Among 8 crystals that contain cadmium, we looked for a crystal whose effective electron mass came to 0.40 mₑ, to within 0.01 mₑ, running mBJ in VASP 6.6.1 for one candidate at a time. We did not relax the structures in these runs. That had been done beforehand with r2SCAN. Earlier calculations had already given us the minimum direct gap of all the candidates. They are listed here.

\begin{tabular}{lrr}
\hline
candidate & structure & minimum direct gap (eV) \\
\hline
Cd2HgSeS2 & Imm2 & 1.513 \\
Zn2CdHg2S5 & Imm2 & 1.856 \\
CsCdAs3O6 & R3 & 4.279 \\
CdSnO3 & Pnma & 2.774 \\
In2CdSe4 & P-42m & 1.868 \\
Cd2Hg2TeSeS2 & Amm2 & 0.601 \\
Ga2CdSe4 & I-4 & 2.553 \\
Mg2Cd2TeSeS2 & Amm2 & 2.370 \\
\hline
\end{tabular}

The choice was guided by earlier results for crystals that contain cadmium, where those with a larger minimum direct gap mostly also had a larger effective electron mass. We started with Mg2Cd2TeSeS2, which gave 0.27 mₑ. Since the result was below the target, we moved to a larger minimum direct gap and took CdSnO3 (2.774 eV), which gave 0.28 mₑ. It was too low, so we went for a crystal with a larger minimum direct gap. That was CsCdAs3O6, at 4.279 eV, and it came out at 1.03 mₑ. So this is where the search ended. From the results so far and the rule we followed, the crystal we wanted should have had a minimum direct gap between 2.774 eV and 4.279 eV, but none of the untried candidates fell in that range. The closest we got was CdSnO3, at 0.28 mₑ, and that was after three runs.